Hf3SnO8 (P3m1) and the share of Hf replaced by Ti needed for a target density

This search asks which share of Hf replaced by Ti gives Hf3SnO8 (P3m1) a density of 3.6 g/cm³, to within 0.1 g/cm³. Each step is a PBE calculation in CP2K. Each candidate setting must come from this list: 0, 33.3, 66.7 and 100 %.

We start at 66.7 % and obtain 2.6 g/cm³.

We are below the target but cannot yet tell which way to move, so the next run uses 33.3 % and returns 3.2 g/cm³.

Fitting a straight line to the last two runs, we expect the target at about 11 %. The run at 0 %, the nearest setting, returns 3.6 g/cm³.

This result lies close enough to the target of 3.6 g/cm³, and the search ends after three runs.